# Finding the right elastic constant C33 among crystals of space group P-4m2 that contain oxygen

We look for an elastic constant C33 of 61.90 GPa, within 9.00 GPa, among 11 crystals of space group P-4m2 that contain oxygen. The elastic constant C33 is calculated with MACE-MPA-0 in MACE, one candidate at a time.

We already know the formation energy of each candidate from earlier calculations:

| candidate | formation energy (eV/atom) |
|---|---|
| ZrNbO4 | -2.95 |
| Na3Ag3I2O2 | -0.83 |
| NbAlO4 | -2.71 |
| ZnCuO2 | -1.01 |
| MgZnO2 | -2.17 |
| ZrHfSn2O8 | -2.65 |
| Zn2SeO | -1.03 |
| Cd2SeO | -0.82 |
| ZnCdO2 | -1.33 |
| Al2CO | -1.34 |
| ZrHfO4 | -3.59 |

Earlier results for crystals of space group P-4m2 that contain oxygen link the two properties the opposite way: a higher formation energy mostly comes with a lower elastic constant C33. This holds for crystals of space group P-4m2 that contain oxygen, and we use it to guide the choice. First candidate: ZnCdO2. Its elastic constant C33 is 128.03 GPa. Too high. The next candidate should have a higher formation energy. We choose Cd2SeO, whose formation energy is -0.82 eV/atom, and get 52.22 GPa. The linear estimate from the last two results is a formation energy of about -0.89 eV/atom. Na3Ag3I2O2, at -0.83 eV/atom, is the nearest one left. Its result is 62.87 GPa. This is the crystal we were looking for.